Which of 12 films that contain tantalum has a density of states near the Fermi level of 0.35 states/eV per atom, within 0.03 states/eV per atom? To find out, the density of states near the Fermi level is calculated with PBEsol in GPAW for one candidate at a time. Each candidate has a mean nearest-neighbour distance known from earlier calculations. These values appear in the following table.

```
candidate        crystal structure                     film  mean nearest-neighbour distance (Å)
ZrTa2C3(001)                I4/mmm                   20.3 Å                               2.2010
TaSiAs(100)                 P4/nmm                    8.7 Å                               2.5669
TaMo(010)                     Cmmm                   13.8 Å                               2.7181
Ta3Cu(111)              Cu3Au type                    7.0 Å                               2.7758
ScTaGa2As2(110)               F222                    6.6 Å                               2.5885
Ta2WMo(010)                   Immm                    9.2 Å                               2.7135
TaSi2(0001)                 P6_222                    4.4 Å                               2.5583
TaNb(010)                        –  14 Å, Nb at the surface                               2.7840
TaWGe4(100)                   Cmmm                    9.4 Å                               2.6237
Ta2NbIr(110)               Heusler                    9.0 Å                               2.6924
TaSiC2(11-20)               P6_3mc                    4.8 Å                               1.8792
Ta2AlGa4In(100)                  –   8 Å, In at the surface                               2.7109
```

Earlier results for films that contain tantalum show that those with a larger mean nearest-neighbour distance mostly have a higher density of states near the Fermi level. This trend guides the choice of candidates. We begin with Ta3Cu(111), which gives 1.04 states/eV per atom. The result lies above the target. The next candidate therefore has a smaller mean nearest-neighbour distance, namely TaSiC2(11-20) at 1.8792 Å, and gives 0.31 states/eV per atom. Being too low, the value points to a larger mean nearest-neighbour distance. Accordingly, TaSi2(0001) (2.5583 Å) is calculated next, giving 0.61 states/eV per atom. Since the value exceeds the target, the search moves to ZrTa2C3(001), whose mean nearest-neighbour distance of 2.2010 Å is smaller. Its result is 0.34 states/eV per atom. Since this falls within the tolerance, the search is complete and this crystal is the answer.